Searching among crystals that contain chlorine for a given band gap

One of 8 crystals that contain chlorine is wanted whose band gap is 7.212 eV within 0.200 eV. The band gap comes from PBE0 runs in the unnamed plane-wave code, one crystal per run. Structures were relaxed beforehand with PBE. The mean atomic mass of each candidate is already known:

| candidate | mean atomic mass (u) |
|---|---|
| KCl (rock salt) | 37.3 |
| InTlBrCl (P4mm) | 108.6 |
| NaCl (rock salt) | 29.2 |
| In2Ag2IBr2Cl (P4mm) | 95.9 |
| LiCl (rock salt) | 21.2 |
| In2Tl2IBr2Cl (P4mm) | 120.1 |
| RbCl (rock salt) | 60.5 |
| K2In2IBr2Cl (P4mm) | 78.7 |

The mean atomic mass serves as a guide here, since earlier results for crystals that contain chlorine show that a higher mean atomic mass mostly comes with a smaller band gap.

We start with In2Ag2IBr2Cl and obtain 2.751 eV. The value falls short of the target, so the next candidate has a lower mean atomic mass. LiCl, at 21.2 u, gives 8.369 eV. A straight line through the last two results gives a target mean atomic mass of about 36.6 u. KCl, at 37.3 u, is the closest one left and yields 7.087 eV. That is the crystal sought. Search complete after three runs.